**Finding the pressure that gives CuBiF4 (R-3m) a chosen band gap**

The task is to find the pressure at which CuBiF4 (R-3m) has a band gap of 1.16 eV, within 0.01 eV, using r2SCAN in GPAW 26.7.0. The choice is limited to 0, 2.5, 5, 7.5 and 10 GPa, since runs are possible only there.

The first run, at 0 GPa, gives 1.06 eV.

Too low at the end of the range: the first run leaves only one side to search. Running 2.5 GPa next gives 1.13 eV.

The step was in the right direction but too short. Going on to 5 GPa gives 1.14 eV.

By a straight line through the last two points the target lies at about 10.0 GPa. The run at 10 GPa, nearest to it, gives 1.19 eV.

The last two runs, joined by a straight line, point to about 7.0 GPa. At 7.5 GPa, the nearest available setting, the value is 1.16 eV.

The search therefore ends, since the result is within the tolerance.